Sequential AM05 calculations in Quantum ESPRESSO are used to identify, among 11 crystals that contain iron, a crystal with a density of states near the Fermi level of 0.697 states/eV per atom within 0.030 states/eV per atom. Input structures were relaxed with r2SCAN in a separate step. The following table lists the known mean atomic mass of each candidate.

```
candidate    structure  mean atomic mass (u)
Sr2HfFeO6        Fm-3m                 50.56
MnFeAs           P-62m                 61.90
Fe2CoNi3Pt2       Pmmm                 92.11
MnFeBi           P-62m                106.59
MnFeP            P-62m                 47.25
Sr2ZrFeO6        Fm-3m                 41.83
FeNi2Pd            R3m                 69.91
FeCoPdPt          Pmmm                104.07
Fe3Co2Ni         P-3m1                 57.35
Sr2FeSnO6        Fm-3m                 44.58
MnFeSb           P-62m                 77.51
```

Earlier results for crystals that contain iron show that a higher mean atomic mass mostly accompanies a higher density of states near the Fermi level. This trend guides the choice of candidates.

1. The search starts with Sr2FeSnO6: 0.256 states/eV per atom.
2. The value falls short of the target. MnFeSb, whose mean atomic mass is higher at 77.51 u, is calculated next. It gives 0.661 states/eV per atom.
3. The result is too low. Next is a crystal with a higher mean atomic mass: Fe2CoNi3Pt2, with 92.11 u. It gives 0.715 states/eV per atom.

This crystal is therefore identified as the one sought, and no further candidates are examined.